For Bi2Sb2Se3S3 (Cm), the share of Se replaced by Te giving a density of 6.27 g/cm³ (within 0.01 g/cm³) is determined by a series of PBE+D3 runs in CP2K. No settings other than 0, 33.3, 50, 83.3 and 100 % were considered in the runs.

The search is started at 100 %, which gives 6.46 g/cm³.

The first run was made at the extreme setting and gave a value that is too high, so only settings on one side remain. The next run, at 83.3 %, gives 6.40 g/cm³.

A straight line through the last two runs reaches the target at about 47 %. The nearest available setting, 50 %, gives 6.30 g/cm³.

A linear estimate from the last two runs places the target at about 40 %, so the nearest available setting, 33.3 %, is used. It gives 6.27 g/cm³.

With this, the tolerance is satisfied. In total, four runs were made.